This section looks for the pressure at which the density of CuAg2Sn (Pmn2_1) is 9.95 g/cm³, within 0.04 g/cm³. All runs use CHGNet 0.3.0 in the chgnet package. The accessible settings are limited to 0, 4, 8 and 12 GPa, and no intermediate values can be run.

The search starts at 0 GPa, which gives 9.31 g/cm³. So far the result is too low, and pressure raises the density. This points to 8 GPa as the next setting, which yields 9.95 g/cm³. This is within the tolerance of the target, and the search ends.